Finding the pressure that gives Sn2TeS (P4/mmm) the wanted maximum zone-centre phonon frequency without LO shift

The question was which pressure brings the maximum zone-centre phonon frequency without LO shift of Sn2TeS (P4/mmm) to 98.04 cm⁻¹, give or take 0.70 cm⁻¹. I answered it with PBE runs in the unnamed plane-wave code. Keep in mind that the settings are limited to 0, 0.5, 1 and 2 GPa.

I started at 0 GPa. That gave 96.12 cm⁻¹. The value from the first run was too low, and that run already used an extreme setting. So the search can only go one way. 0.5 GPa comes next and gives 99.83 cm⁻¹. The search ends without a match. The target of 98.04 cm⁻¹ lies between the results for 0 GPa and 0.5 GPa, which are neighbouring settings. Both miss the tolerance. 0.5 GPa comes closest, with 99.83 cm⁻¹. A line between the two points gives about 0.26 GPa.